For TaN (P-62m), the biaxial strain in the (0001) plane that gives a mean nearest-neighbour distance of 2.1005 Å, within 0.0020 Å, is sought with PBEsol calculations in Quantum ESPRESSO 7.5. The search is limited to runs at 0, +1, +2 and +3 %.

Starting at 0 % gives 2.0744 Å. So far the result is too low, and stretching a crystal usually moves its atoms apart. The search therefore moves to +1 %: 2.0866 Å. A straight line through the last two runs reaches the target at about +2.1 %. The nearest available setting, +2 %, gives 2.0992 Å. This is within tolerance of the target, 2.1005 Å, and the search ends after three runs.

Table of runs, in order of execution:

```
strain (%)  mean nearest-neighbour distance (Å)
0                                        2.0744
1                                        2.0866
2                                        2.0992
```